**Screening crystals of space group P6_3/mmc for a chosen value of density**

I looked for a crystal among 12 crystals of space group P6_3/mmc whose density is 6.8 g/cm³, allowing 0.2 g/cm³ either way, using PBE in VASP 6.6.1 on one candidate at a time.

For each candidate the table gives the known mean atomic mass.

| candidate | mean atomic mass (u) |
|---|---|
| Ca3W | 76.0 |
| Sn3C | 92.0 |
| BaFeO3 | 48.2 |
| PrW2I2 | 152.5 |
| InTe3 | 124.4 |
| Ga2P | 56.8 |
| Mg3Zn2O | 36.6 |
| Te3Se | 115.4 |
| AuBiO3 | 90.8 |
| ScTe | 86.3 |
| BeSe | 44.0 |
| PbS | 119.6 |

Earlier results for crystals of space group P6_3/mmc show that those with a higher mean atomic mass mostly have a higher density. I use this to guide the choice.

Starting with Ga2P, I obtain a density of 5.3 g/cm³.

The result is too low. Next is ScTe, whose mean atomic mass is higher at 86.3 u, and it gives 5.6 g/cm³.

That is too low, so I take a crystal with a higher mean atomic mass: PbS, with 119.6 u. It gives 6.0 g/cm³.

The value falls short, so the next candidate is InTe3, with the higher mean atomic mass of 124.4 u. I get 6.8 g/cm³.

That matches the target of 6.8 g/cm³, so the search ends here after four runs.